Here we search for the share of As replaced by P that gives AlAs (zinc blende) a volume per atom of 22.957 Å³, with a tolerance of 0.100 Å³, by running PBEsol calculations in Quantum ESPRESSO. Runs are available at 0, 25, 50, 75 and 100 % and at no other settings.

To begin, we try 100 %. The result is 20.430 Å³. The value from the first run, made at the end of the range, is too low. The remaining settings all lie on one side, so 75 % comes next. It yields 21.015 Å³.

Since the last step helped but fell short, the next run is at 25 %, further along. It gives 22.248 Å³. We moved in the right direction, just not far enough. At 0 % we get 22.900 Å³. This is within the tolerance of the target, so the search ends here after four runs.

It helps to collect all the runs in one place, so the table below gives them in the order they were made.

```
share replaced (%)	volume per atom (Å³)
100	20.430
75	21.015
25	22.248
0	22.900
```